Here we search for the pressure that brings the longitudinal speed of sound of LiH (rock salt) to 12.38 km/s within 0.10 km/s, using PBEsol in VASP. The available settings are 0, 5, 10 and 20 GPa, and no others can be used for a run.

The starting run at 0 GPa comes out at 10.82 km/s. With the first run at one end of the range giving too low a value, the search can only continue toward the other end. The next step is 5 GPa, which yields 11.73 km/s. The linear estimate from the two latest results is about 8.6 GPa. The closest setting to that is 10 GPa, which gives 12.39 km/s. With this, we are within the tolerance of the target, and no further runs are needed.